**Selection of crystals that contain fluorine by effective hole mass**

For 16 crystals that contain fluorine, the effective hole mass is not yet known. The crystal that reaches 0.906 mₑ, within 0.100 mₑ, is located by calculating the candidates successively with rVV10 in the unnamed plane-wave code. Previous calculations have established the minimum direct gap of all candidates. The values are collected in the table that follows.

<table>
<tr><th>candidate</th><th>structure</th><th>minimum direct gap (eV)</th></tr>
<tr><td>TlF</td><td>rock salt</td><td>1.914</td></tr>
<tr><td>ZnH10C10N2F4</td><td>P2_1/c</td><td>2.702</td></tr>
<tr><td>PH2C8SF3</td><td>P-1</td><td>1.623</td></tr>
<tr><td>PTeH2C8F3</td><td>P-1</td><td>1.071</td></tr>
<tr><td>Sn4NClF4</td><td>Cm</td><td>1.733</td></tr>
<tr><td>InF</td><td>rock salt</td><td>0.958</td></tr>
<tr><td>La2SeCl2F2</td><td>R-3m</td><td>2.482</td></tr>
<tr><td>CsF</td><td>rock salt</td><td>5.484</td></tr>
<tr><td>Ba2GeSnF8</td><td>P4mm</td><td>3.481</td></tr>
<tr><td>Sr2GeSnF8</td><td>P4mm</td><td>3.664</td></tr>
<tr><td>PH2SeC8F3</td><td>P-1</td><td>1.439</td></tr>
<tr><td>ZnPb2F6</td><td>I4/mmm</td><td>4.026</td></tr>
<tr><td>GeSnF4</td><td>P2_1</td><td>4.075</td></tr>
<tr><td>BiTeF</td><td>P6_3mc</td><td>1.244</td></tr>
<tr><td>GeSnPb2F8</td><td>P4mm</td><td>3.425</td></tr>
<tr><td>Pb4NClF4</td><td>Cm</td><td>1.950</td></tr>
</table>

For crystals that contain fluorine, previous results indicate that the effective hole mass is mostly larger where the minimum direct gap is larger. The choice of the next candidate is based on this trend.

Starting with TlF, one obtains an effective hole mass of 0.474 mₑ.

This is too low, so a crystal with a larger minimum direct gap is taken next: La2SeCl2F2, whose minimum direct gap is 2.482 eV. It gives 0.975 mₑ.

This crystal therefore meets the requirement, and the search ends.